The task here is to find the biaxial strain in the (0001) plane that brings the minimum direct gap of Sc2AlGaO6 (P-6m2) to 5.342 eV, with a tolerance of 0.008 eV. The answer comes from calculations with G0W0@PBE using VASP. The crystal structures were relaxed beforehand with PBEsol, a different method from the one used for these values. Calculations are available only at the following settings: -3.6, -2.4, -1.2 and 0 %.

The search begins at 0 %, where the result is 5.306 eV. Since the first run already sat at one end of the range of settings and its value was too low, the remaining candidates all lie on one side of it. Of these, −2.4 % comes next, and it gives 5.398 eV. From a straight line through the two most recent results, the target lies at about −0.9 %. So the next run is at −1.2 %, the nearest available setting. It gives 5.347 eV. This meets the target. At −1.2 % the value is 5.347 eV, and the search took three runs.